The task here is to find the share of In replaced by Al at which the mean nearest-neighbour distance of In2O3 (R-3c) comes to 1.885 Å, within 0.010 Å. We answer it by calculation with LDA in CP2K 2026.2. Calculations are available only at the following settings: 0, 25, 50, 75 and 100 %.

The first run, at 25 %, gives 1.981 Å.

Too high, then. To learn which way the value moves, a second run is made at 50 %, yielding 1.920 Å.

A straight line through the last two points meets the target at about 64 %. The nearest available setting, 75 %, yields 1.883 Å.

This is close enough to the target, and no further run is needed.